### Searching crystals that contain molybdenum for a target formation energy

To find a crystal among 9 crystals that contain molybdenum with a formation energy of −0.1827 eV/atom to within 0.0300 eV/atom, sequential PET-OMAD-S calculations were carried out in UPET.

For each candidate, the volume per atom had been obtained in earlier calculations. These values are shown below.

| candidate | structure | volume per atom (Å³) |
|---|---|---|
| MoPbS4 | Cmmm | 23.0 |
| V2MoB6 | R-3m | 8.0 |
| ZrMo2 | cubic Laves | 17.8 |
| TiMo3N4 | P-6m2 | 9.7 |
| ZrMoN2 | P-3m1 | 10.8 |
| W5MoN6 | P3m1 | 11.5 |
| WMoC | P3m1 | 12.3 |
| TiTaMo2 | Imm2 | 15.9 |
| ScGa2Mo | Pmm2 | 16.6 |

Among crystals that contain molybdenum, a larger volume per atom had mostly gone with a higher formation energy in earlier results, and this was used to select the next candidate.

First, −1.0189 eV/atom was obtained for ZrMoN2.

As the result was too low, MoPbS4 followed, with a larger volume per atom of 23.0 Å³. It gave −0.1775 eV/atom.

The result met the target of −0.1827 eV/atom within the tolerance, and this crystal was taken as the one sought.